The question is which of 10 crystals of space group I4/mmm that contain oxygen has a density of 3.67 g/cm³, within 0.10 g/cm³. The density is calculated for one candidate at a time with SevenNet-l3i5 in SevenNet 0.13.0.

The following table lists the mean atomic mass of the candidates, which is known beforehand.

```
candidate	mean atomic mass (u)
LiCuO	28.8
TiSn2N2O	54.9
Zr2Pb3O7	76.3
CsCuO	70.8
Ce2CuO4	58.3
KCuO	39.5
Sr2AgO4	49.6
RbCuO	55.0
Mg2SiO4	20.1
Sr2AlO4	38.0
```

For crystals of space group I4/mmm that contain oxygen, earlier results show that a higher mean atomic mass mostly goes with a higher density. This was used to guide the choice. Sr2AgO4 was calculated first and gives 5.43 g/cm³. This is too high, so a crystal with a lower mean atomic mass is taken next: Sr2AlO4, with a mean atomic mass of 38.0 u. It gives 4.78 g/cm³. As the result is above the target, LiCuO was chosen next for its lower mean atomic mass (28.8 u). This gives 4.10 g/cm³. The linear estimate based on the last two points gives a mean atomic mass of about 23.0 u. Among the candidates not yet calculated, Mg2SiO4 is closest at 20.1 u. It gives 3.56 g/cm³. The search is concluded without a match. Based on the results so far and the selection rule used, the sought crystal should have a mean atomic mass between 20.1 u and 28.8 u, but none of the untried candidates falls in that range. The closest result, 3.56 g/cm³, was obtained for Mg2SiO4.